### Finding a crystal with a set density among crystals of space group P6_3/mmc

Runs with PBEsol in VASP 6.6.1 are used to find a crystal with a density of 5.4 g/cm³, within 0.4 g/cm³. There are 13 crystals of space group P6_3/mmc to choose from, and they are calculated one at a time. The mean atomic mass is known for all candidates. The table lists it.

```
candidate  mean atomic mass (u)
CaH2                         14
Zr2CrN                       62
LiNbS2                       41
V3Sn                         68
C                            12
Rb3Bi                       116
NaBeSb                       51
LaIr3SiGe                   136
NaAuTe                      116
LiTlIr2                     149
Ta4SiC3                      98
MgSc2                        38
CuAg2Sn3                    106
```

For crystals of space group P6_3/mmc, earlier results link mean atomic mass and density. A higher value of one mostly comes with a higher value of the other. The choice of candidates follows this.

Candidate 1 is CaH2, with a density of 2.2 g/cm³. The target is higher than this. A higher mean atomic mass is needed. NaBeSb, with 51 u, yields 3.8 g/cm³. The straight line through the last two results points to a mean atomic mass of about 88 u. The next candidate is Ta4SiC3, at 98 u. Its value is 13.4 g/cm³. A straight line through the last two results puts the target at a mean atomic mass of about 59 u. Among the remaining candidates, Zr2CrN comes nearest, at 62 u. It gives 6.8 g/cm³. The mean atomic mass of the wanted crystal is expected between 51 u and 62 u. This follows from the results so far and the rule used in the search. No untried candidate falls between these values. The search closes after four runs. The nearest result is that of Zr2CrN, at 6.8 g/cm³.